# Step by step: choosing the biaxial strain in the (010) plane for a wanted minimum direct gap in SiCO4 (P2_1)

Suppose we need the minimum direct gap of SiCO4 (P2_1) to be 9.23 eV, to within 0.01 eV. At which biaxial strain in the (010) plane does that happen? Calculations with PBE0@PBE in GPAW can tell us. One detail to keep in mind is that the crystal structures were relaxed with r2SCAN before these calculations were made. For this question, the allowed settings are 0, +0.8, +1.6 and +2.4 %. A run at any other setting is not possible.

As a first run, we take +0.8 %. This gives 9.39 eV.

That is too high. With only one run, we do not yet know which way to go, so a second run is made at +1.6 %. It gives 9.31 eV.

Using a straight line through the two latest results, the estimate is about +2.40 %. The closest setting we can use is +2.4 %, and it yields 9.23 eV.

That is within the tolerance of the target, so the search is finished.